This search looks for a Young's modulus of 80 GPa, within 2 GPa, among 8 crystals of space group P-6m2 that contain sulfur. Each candidate is calculated in turn with rev-vdW-DF2 in CP2K.

The following table lists the volume per atom of every candidate from earlier calculations.

| candidate | volume per atom (Å³) |
|---|---|
| HfMoS4 | 19.514 |
| ReSeS | 18.866 |
| WMoS4 | 17.885 |
| WSeS | 19.392 |
| TaMoSe2S2 | 20.000 |
| Al2SeS | 23.487 |
| TaWSe2S2 | 20.134 |
| TaMoS4 | 18.532 |

Earlier results for crystals of space group P-6m2 that contain sulfur show that a larger volume per atom mostly goes with a lower Young's modulus. This trend guides the choice of candidates.

The search begins with WSeS. Its Young's modulus is 95 GPa.

The result is too high. We therefore pick a crystal with a larger volume per atom: TaWSe2S2, at 20.134 Å³. It gives 82 GPa.

The search is complete after two runs, as this crystal meets the target within the tolerance.